Finding a target elastic constant C11 among crystals that contain nitrogen

We are looking among 12 crystals that contain nitrogen for one with an elastic constant C11 of 374 GPa, give or take 10 GPa. Candidates are calculated one by one with PET-OMat-S in UPET. From earlier calculations, the candidates have the following values of volume per atom:

| candidate | structure | volume per atom (Å³) |
|---|---|---|
| YSc4N5 | I4/m | 12.2 |
| Cu2PbPN | P4/mmm | 16.4 |
| Hf4BS2N | P-3m1 | 15.2 |
| AlMo2N3 | R32 | 9.8 |
| Y2Sc2InN5 | R3m | 13.1 |
| Sc5FeN6 | P-3m1 | 10.8 |
| Si3Pb3N8 | P-6 | 14.1 |
| Ga2AsN | P-4m2 | 17.1 |
| ZrWN | P3m1 | 14.0 |
| AlGa4Sb3N2 | R3m | 22.1 |
| Al3Ga3As2PN3 | P31m | 16.7 |
| AlGa2AsN2 | P3m1 | 15.0 |

For crystals that contain nitrogen, earlier results point to a trend: as the volume per atom goes up, the elastic constant C11 mostly goes down. So a larger volume per atom suggests a lower elastic constant C11, and we pick accordingly.

For the first candidate, Cu2PbPN, the elastic constant C11 is 213 GPa.

That is too low, so we move to a crystal with a smaller volume per atom: YSc4N5, at 12.2 Å³. It gives 367 GPa.

This crystal fits the requirement, which wraps up the search after two runs.